**Transverse strain of SiGe9 (R3m) as a function of strain along [11-20] under uniaxial stress**

The question is which strain along [11-20] under uniaxial stress brings the transverse strain of SiGe9 (R3m) to 0.161 %, within 0.040 %. It is answered with LDA in CP2K 2026.2. Values are available at -2, -1, +1 and +2 %. Other settings have no entries.

At -2 %, the first run gives 0.368 %. The value so far is too high. Since a crystal that is stretched in one direction usually shrinks across it, the next run uses +1 %. It gives -0.188 %. A straight line through the last two runs reaches the target at about -0.9 %. The nearest available setting is -1 %. It gives 0.183 %. This matches the target of 0.161 % within the tolerance. The search stops after three runs.